The task is to find which of 9 crystals that contain antimony has an elastic constant C11 of 236.08 GPa, within 4.00 GPa. We calculate the elastic constant C11 for one candidate at a time with PET-OMat-S in UPET.

The table below lists the volume per atom of each candidate, taken from earlier calculations.

```json
[
  {"candidate": "In3SbAsP", "structure": "P3m1", "volume per atom (Å³)": 30.78},
  {"candidate": "Pt2Re2SnSb", "structure": "R3m", "volume per atom (Å³)": 20.09},
  {"candidate": "Al3Sb2P", "structure": "I-4m2", "volume per atom (Å³)": 26.78},
  {"candidate": "AlGa3Sb2As2", "structure": "P3m1", "volume per atom (Å³)": 26.99},
  {"candidate": "TiCrSb", "structure": "P-62m", "volume per atom (Å³)": 17.61},
  {"candidate": "Al5In2Sb2As5", "structure": "R3m", "volume per atom (Å³)": 27.03},
  {"candidate": "AlIn4Sb5", "structure": "R3m", "volume per atom (Å³)": 35.22},
  {"candidate": "B2SbAs", "structure": "P-4m2", "volume per atom (Å³)": 16.16},
  {"candidate": "SrHfBi2Sb4", "structure": "P4/mmm", "volume per atom (Å³)": 28.48}
]
```

We can use a trend from earlier results here. For crystals that contain antimony, those with a larger volume per atom mostly have a lower elastic constant C11.

The first candidate is AlGa3Sb2As2, and its elastic constant C11 comes out as 92.52 GPa. Since the result is too low, the next candidate should have a smaller volume per atom. We take B2SbAs (16.16 Å³) and get 238.41 GPa. Its value is close enough to 236.08 GPa, which makes it the crystal we wanted. The search took two runs.